Question: at which pressure does the volume per atom of Cu3Ir (Cmmm) reach 12.170 Å³, within 0.030 Å³? Answered by calculations with r2SCAN in VASP 6.6.1. Only the settings 0, 4, 8 and 12 GPa are available for calculation.

At 0 GPa, the first run gives 12.649 Å³. The value so far is too high. Since pressure lowers the volume per atom, the next setting is 4 GPa, on the side this indicates. It gives 12.406 Å³.

The last two runs, joined by a straight line, put the target near 7.9 GPa. Run at 8 GPa, the closest available: 12.189 Å³. That meets the target of 12.170 Å³ within the tolerance, so no further run is needed.